For Pd2Ge (P-62m), the mean nearest-neighbour distance should reach 2.5517 Å, within 0.0020 Å. The task is to find the biaxial strain in the (0001) plane at which this happens. Each run is a PBEsol calculation in VASP 6.6.1. Results can be computed for -1.5, 0, +1.5 and +3 %, but not for any other setting.

At 0 %, the first run gives 2.5206 Å. So far the result is too low. Since stretching a crystal usually moves its atoms apart, the next setting should be +1.5 %. The run with +1.5 % gives 2.5360 Å. A linear estimate from the last two runs puts the target near +3.0 %. The closest setting I can use is +3 %. The result there is 2.5520 Å. The result matches 2.5517 Å within the tolerance. So the search stops after three runs.